At which pressure does the minimum optical phonon frequency of W4Si3Ge5 (Imm2) come to 138.13 cm⁻¹, within 0.90 cm⁻¹? This is answered with PET-OMAD-S in UPET. Runs are available only at 0, 5, 10 and 15 GPa.

At 0 GPa, the first run gives 130.77 cm⁻¹. The opening run used the extreme setting at one end. Its result was too low. So the search moves inward to 5 GPa. This gives 137.90 cm⁻¹. That is within the tolerance, so no further run is needed.